My aim was to find the strain along [010] under uniaxial stress for which the minimum direct gap of Sn2TeS3 (C2) comes to 2.978 eV with an accuracy of 0.005 eV. I did this with PBE0@PBE in GPAW 26.7.0. All structures were taken from an earlier relaxation with r2SCAN. Runs were possible only at -2.4, -1.6, -0.8 and 0 %, so I had to choose from these values.

At 0 %, where I began, the value came out as 3.007 eV.

I began with the extreme setting, but the value it gave was too high. All remaining settings lay on one side of it. With −0.8 % I obtained 2.977 eV.

That is close enough to the target of 2.978 eV, and the search ended after two runs.